The question is which of 9 crystals of space group I-42m reaches a maximum zone-centre phonon frequency without LO shift of 179.2 cm⁻¹, with a tolerance of 20.0 cm⁻¹. Candidates are calculated individually with r2SCAN in the unnamed plane-wave code.

The following values of the volume per atom come from earlier calculations on the candidates.

| candidate | volume per atom (Å³) |
|---|---|
| Cu2ZnSnS4 | 19.812 |
| BeAl2SiAs4 | 20.935 |
| LiMg2InS4 | 22.784 |
| MgCd3S4 | 24.663 |
| LuScAl2O6 | 9.565 |
| Cu2HgSnTe4 | 30.270 |
| Cs3NbO8 | 19.086 |
| K3NbO8 | 15.003 |
| BaNa2SiSe4 | 28.136 |

The candidates are crystals of space group I-42m. For such crystals of space group I-42m, earlier results link a larger volume per atom with a lower maximum zone-centre phonon frequency without LO shift in most cases. The choice relies on this link.

For the first candidate, LiMg2InS4, the maximum zone-centre phonon frequency without LO shift comes out as 365.4 cm⁻¹. Above target. Next is BaNa2SiSe4, chosen for its larger volume per atom (28.136 Å³), with the result 407.0 cm⁻¹. The result for BaNa2SiSe4 moved away from the target, against the rule of thumb, so volume per atom alone does not decide the outcome. The search continues. To bring the value down, Cu2HgSnTe4 is calculated next, with a larger volume per atom of 30.270 Å³. It yields 186.8 cm⁻¹. This crystal is the one that was looked for, and the search ends here.